A search over biaxial strain in the (0001) plane for the wanted band gap of AlGa2InO6 (R3)

Which biaxial strain in the (0001) plane brings the band gap of AlGa2InO6 (R3) to 4.74 eV? We accept anything within 0.01 eV. To find out, we run PBE0@PBE in GPAW. All structures had already been relaxed with PBE. The values here were calculated on those structures. Nothing between the listed points is computed. The available settings are -0.5, 0, +0.5 and +1 %.

We start at +0.5 %. The result is 4.58 eV. The value is below the target. We do not yet know the direction, so the next run is at −0.5 %. That gives 4.74 eV. This is close enough to 4.74 eV. We are done, after two runs.